Effective hole mass across crystals that contain germanium: search for a target value

Sought here is a crystal among 10 crystals that contain germanium with an effective hole mass of 0.9 mₑ, within 0.1 mₑ. Values come from r2SCAN+rVV10 in VASP 6.6.1, one candidate at a time. Prior to these calculations, PBE was used to relax the structures.

Each candidate's band gap, known from earlier calculations, is shown in the table.

```
candidate         band gap (eV)
SiGe3O8 (P3)              3.906
Hf2GeN4 (I-42d)           2.124
Mg2SiGeO6 (R3)            5.089
SiGeSn2O8 (Pm)            1.801
GeO2 (P6_322)             3.525
SiGeSn2S8 (C2)            2.009
Si3GeO8 (P3)              4.999
Ge5SnTe4Se2 (Cm)          0.543
SiGeO4 (P6_3)             4.632
Mg2GeSnO6 (R3)            3.613
```

The choice is guided by earlier results for crystals that contain germanium: where the band gap is larger, the effective hole mass is mostly larger too.

Starting with Mg2SiGeO6 gives 2.2 mₑ.

That is too high, so a crystal with a smaller band gap is next: Hf2GeN4, whose band gap is 2.124 eV. It gives 0.9 mₑ.

That matches the target of 0.9 mₑ, so this is the crystal the search was looking for. Total: two runs.